Which of the 9 sheets that contain tin reaches an electron affinity of 3.098 eV, within 0.100 eV, follows from calculations with HSE06@PBE in GPAW 26.7.0, run for one candidate at a time. Before these calculations, a relaxation with PBEsol fixed the crystal structures.

The following table gives the band gap of each candidate from earlier calculations.

| candidate | band gap (eV) |
|---|---|
| ZnSnCl6 | 4.543 |
| ZnSnI2Br4 | 2.518 |
| Na2SnH6S6 | 3.830 |
| Hf2SnO6 | 5.228 |
| ZnSnBr6 | 3.217 |
| GeSnS4 | 1.748 |
| HfSn3Se2S6 | 1.383 |
| ZnSnI4Br2 | 2.031 |
| Na2SnH6O6 | 5.700 |

The search relies on a trend from earlier results for sheets that contain tin: where the band gap is larger, the electron affinity is mostly smaller.

The first result, for HfSn3Se2S6, is 5.550 eV.

The result exceeds the target. The search moves to a larger band gap and takes ZnSnCl6 (4.543 eV), which gives 4.409 eV.

Too high. A candidate with a larger band gap follows, namely Na2SnH6O6 at 5.700 eV, and yields 1.699 eV.

By a linear estimate, the target corresponds to a band gap of about 5.103 eV. Of the candidates left, Hf2SnO6 with 5.228 eV comes closest and returns 4.073 eV.

After four runs, the search stops with no crystal found. The results and the guiding rule give the wanted crystal a band gap between 5.228 eV and 5.700 eV, yet none of the untried candidates lies there. Hf2SnO6 comes closest, with 4.073 eV.